The task is to find which of 11 crystals that contain calcium has an effective electron mass of 0.693 mₑ, within 0.020 mₑ. The effective electron mass is calculated for one candidate at a time with PBEsol in GPAW 26.7.0.

The candidates and their band gap, as obtained in earlier calculations, are as follows.

| candidate | structure | band gap (eV) |
|---|---|---|
| Ca4IBr7 | Cm | 3.9 |
| CaZnHgS3 | P3m1 | 0.8 |
| CaCu2Te2 | P-3m1 | 0.9 |
| BaCaHf2O6 | Amm2 | 3.7 |
| Ca2TiSnO6 | I4/m | 3.2 |
| CaGaInTe4 | I-4 | 0.6 |
| Sr2CaGa3Sn3H3 | R3 | 0.4 |
| NaCaHfNbO6 | F-43m | 2.5 |
| CaMg2P2 | P-3m1 | 1.3 |
| SrCaTiPbO6 | I-4 | 1.8 |
| SrCaO2 | Pnma | 3.1 |

The choice is guided by a trend seen in earlier results for crystals that contain calcium: where the band gap is larger, the effective electron mass is mostly larger as well.

For CaZnHgS3, the first candidate, the calculation gave 0.127 mₑ.

The result falls short of the target. The next candidate is therefore Ca4IBr7, whose band gap is larger at 3.9 eV. Its result was 0.731 mₑ.

The straight line through the two latest results met the target at a band gap of about 3.7 eV, and BaCaHf2O6, at 3.7 eV, was the nearest candidate left. It gave 0.660 mₑ.

The search ends here without a match. On the results so far and the rule that guided the search, the wanted crystal should have a band gap between 3.7 eV and 3.9 eV, yet none of the untried candidates falls in that range. The closest result was that of BaCaHf2O6, at 0.660 mₑ.